A search among crystals of space group P-3m1 for a given volume per atom: progress report

Among 10 crystals of space group P-3m1, we want one with a volume per atom of 8.306 Å³, accepting a deviation of up to 0.300 Å³. The candidates are run one by one with r2SCAN in the unnamed plane-wave code.

For each candidate we already know the mean atomic mass, as shown below.

```
candidate,mean atomic mass (u)
K2TiF6,26.67
Sn3P2,83.62
Si3As2,46.82
Ta3N,139.21
Cd3C2,72.25
Ga2C3,35.10
MoS2,53.36
In2O3,55.53
Ti3H2,29.12
AlH2O2,12.20
```

For crystals of space group P-3m1, previous results suggest that the mean atomic mass and the volume per atom tend to rise together: a higher mean atomic mass mostly means a larger volume per atom. The search makes use of this.

For the first candidate, Ga2C3, the result is 11.171 Å³. Since the value is too high, we picked AlH2O2, which has a lower mean atomic mass of 12.20 u. The result is 8.492 Å³. The result lies close enough to 8.306 Å³, which makes this crystal the one we wanted. The search ended after two runs.